The aim was to find the biaxial strain in the (001) plane at which the in-plane stress of ZnPdRuPb (P4mm) reached 3.6 GPa, within 0.3 GPa. This was answered with PET-MAD-S 1.6 calculations in UPET. Runs were possible only at the following settings: -1.6, -0.8, +0.8 and +1.6 %.

At -0.8 %, the first run gave -1.6 GPa.

With the value so far too low, the search moved to the side indicated by the physics, because more stretching needs more tensile stress. The run at +1.6 % gave 3.5 GPa.

The value lay within the tolerance, which ended the search.